**Screening crystals of space group R3m by their Young's modulus**

Here we search 11 crystals of space group R3m for one whose Young's modulus comes to 153.71 GPa within 4.00 GPa. Calculations with SevenNet-l3i5 in SevenNet are run for one candidate at a time.

Before starting, it helps to look at the mean nearest-neighbour distance of the candidates, which earlier calculations have already provided.

| candidate | mean nearest-neighbour distance (Å) |
|---|---|
| NbSi7C8 | 1.910 |
| Ga2CO | 1.977 |
| CaHfO2F2 | 2.161 |
| Ga7Sb2As5 | 2.507 |
| MgPbSeS | 2.784 |
| In2CO | 2.190 |
| MgScGa3CdO8 | 2.037 |
| Al2CO | 1.927 |
| AlInCdO4 | 2.018 |
| GaInP2 | 2.430 |
| Bi3Sb5 | 2.979 |

A useful guide here comes from earlier results for crystals of space group R3m. In these, a larger mean nearest-neighbour distance is mostly found together with a lower Young's modulus, and we chose candidates accordingly.

First we calculate MgPbSeS, which gives 67.74 GPa. The result is below the target. Following the rule of thumb, we turn to a smaller mean nearest-neighbour distance and try In2CO (2.190 Å), which gives 112.99 GPa. That is too low. The next candidate should have a smaller mean nearest-neighbour distance, so we choose Al2CO, with 1.927 Å, and obtain 162.25 GPa. From a linear estimate based on the last two results, a mean nearest-neighbour distance of about 1.973 Å should reach the target. The best match left is Ga2CO, at 1.977 Å, which gives 151.93 GPa. This crystal is therefore the one we set out to find, with 153.71 GPa as the target, and no further candidates needed checking.